My target is a mean nearest-neighbour distance of 1.919 Å for InAlN2 (P3m1), with a tolerance of 0.003 Å. I vary the pressure and calculate each setting with PBEsol in VASP. My runs are restricted to 0, 5, 10, 15 and 20 GPa.

At 0 GPa I get 1.953 Å. The value so far was too high. Since pressure usually brings the atoms closer together, I moved to 5 GPa, on the side this points to, and obtained 1.936 Å.

Fitting a line to the last two runs puts the target at about 10.0 GPa, so I went to 10 GPa as the nearest setting. It gives 1.920 Å. This is within the tolerance, so I stopped the search after three runs.